I looked for the thickness of a film with (110) faces at which HgZnTe2 (I-42d) has a mean nearest-neighbour distance of 2.6525 Å, allowing 0.0010 Å either way, using HSE06 in the unnamed code. Runs are possible only at the following settings: 6.7, 8.9, 11.1 and 13.4 Å.

The calculation at 8.9 Å, the first of the series, gave 2.6621 Å. The result is too high, but a single run cannot indicate the direction. A second run at 13.4 Å gave 2.6738 Å. That moved away from the target, so I turned to 6.7 Å, on the other side, which gave 2.6531 Å. The target is therefore reached at 6.7 Å, where the value is 2.6531 Å. This required three runs.